Finding the share of O replaced by Se that sets the volume per atom of CaO (rock salt)

The task is to find the share of O replaced by Se at which CaO (rock salt) has a volume per atom of 14.49 Å³, within 0.70 Å³. Each trial is an LDA calculation in Quantum ESPRESSO 7.5. The calculations can be carried out only at the following settings: 0, 25, 50, 75 and 100 %.

The opening run is made at 100 %, and it returns 24.28 Å³. The opening run, at an extreme setting, gave too high a value. That leaves settings on a single side. Next is 75 %, with a result of 21.98 Å³. Not far enough yet, although the direction is right. A run further on, at 50 %, returns 19.37 Å³. A linear estimate from the last two runs puts the target at roughly 3 %. The nearest setting we can use is 0 %, and there the result is 13.07 Å³. Since the target falls between the values found at 0 % and 50 %, we try 25 %, which sits between them, and obtain 16.40 Å³. The target of 14.49 Å³ lies between the results for 0 % and 25 %, which are neighbouring settings, but neither result is within the tolerance. The closer of the two is 0 %, with 13.07 Å³. A straight line between the two results reaches the target at about 11 %.